The task: among 8 single layers, find one with an effective hole mass of 0.33 mₑ, within 0.04 mₑ. Each candidate is calculated in turn with PBEsol in FLEUR. Each crystal structure was first relaxed with PBE, then used in these calculations.

Each candidate has a known minimum direct gap. These values come from earlier calculations and are listed below.

\begin{tabular}{lr}
\hline
candidate & minimum direct gap (eV) \\
\hline
GaN & 2.49 \\
SnSe2 & 1.05 \\
ScSnSbTe4 & 0.60 \\
AlN & 3.67 \\
ZrTiPt2S8 & 0.64 \\
HfSe2 & 1.43 \\
BN & 4.62 \\
HfTiS4 & 0.43 \\
\hline
\end{tabular}

For single layers, earlier results help. When the minimum direct gap is larger, the effective hole mass is mostly larger as well. The choice follows this trend.

The search begins with ScSnSbTe4. It gives 0.19 mₑ. This falls short. A larger minimum direct gap should help, so SnSe2 is tried. Its minimum direct gap is 1.05 eV, its result 0.36 mₑ. The result matches 0.33 mₑ within the tolerance. The search among the crystals stops here.